The aim of this search is to find the biaxial strain in the (001) plane at which the minimum direct gap of Be2Cd3Se4S (I-4m2) reaches 0.829 eV, within 0.010 eV. Each run is a PBEsol calculation in Quantum ESPRESSO. The set of settings for which runs can be carried out is fixed to -3, -1.5, 0, +1.5 and +3 %.

Starting at 0 %, the calculation returns 0.929 eV. The value is too high. Since one run alone does not tell which direction lowers it, a second run follows at +3 %, giving 1.018 eV. From the last two runs, a linear estimate puts the target at about −3.4 %. The run is made at −3 %, the nearest available setting, and gives 0.798 eV. A linear estimate from the last two results places the target near −2.2 %. The next run is therefore at −1.5 %, the closest setting available, and it gives 0.871 eV. Since −3 % and −1.5 % are neighbours among the available settings and their results bracket 0.829 eV without either being within the tolerance, no setting satisfies the search. The best available is −3 %, at 0.798 eV. Linear interpolation gives about −2.4 % for the target.